# Strain along [001] under uniaxial stress required for a given uniaxial stress of GeSiC2 (P-4m2)

For GeSiC2 (P-4m2), the strain along [001] under uniaxial stress is sought at which the uniaxial stress equals 1.6 GPa within 0.3 GPa. All runs use PET-MAD-S 1.6 in UPET. The data cover the settings -1, -0.5, +0.5 and +1 % and no others.

The first run, at −1 %, gives −2.7 GPa.

So far the result is too low, and more stretching needs more tensile stress. The search therefore moves to +0.5 %, which gives 1.5 GPa. The search is complete after two runs, since the result lies within the tolerance.